Our goal was a maximum zone-centre phonon frequency without LO shift of 333.27 cm⁻¹, within 0.50 cm⁻¹, for MoTeSe (P-6m2). The question was which biaxial strain in the (0001) plane gave this, and we found out by calculation with rev-vdW-DF2 in VASP 6.6.1. We could only run calculations at -3, -2, -1 and 0 %, so we limited the search to these settings.

We began with a run at 0 %, which gave 329.98 cm⁻¹. We had started at one end of the range, and the result there was already too low. Because no setting lay further out on that side, the search could only continue in the other direction. The next run used -2 % and returned 337.05 cm⁻¹. Using a linear estimate from the last two runs, we expected the target at about -0.9 %. The run at -1 %, the nearest available setting, gave 333.61 cm⁻¹. This was within the tolerance, so the search stopped here.